Search over strain along [0001] under uniaxial stress for a target band gap of Si3N4 (P6_3/m)

To find out which strain along [0001] under uniaxial stress brought the band gap of Si3N4 (P6_3/m) to 3.77 eV (within 0.03 eV), I did a series of calculations in GPAW 26.7.0 with PBEsol. I was limited to runs at 0, +1, +2 and +3 %, so no intermediate settings were tried.

The first run, at +3 %, gave 3.54 eV. The result from the first run, made at an end setting, was too low. Because no setting existed past that end, the search could only continue in one direction, and +2 % gave 3.75 eV. The result was within the tolerance, which ended the search after two runs.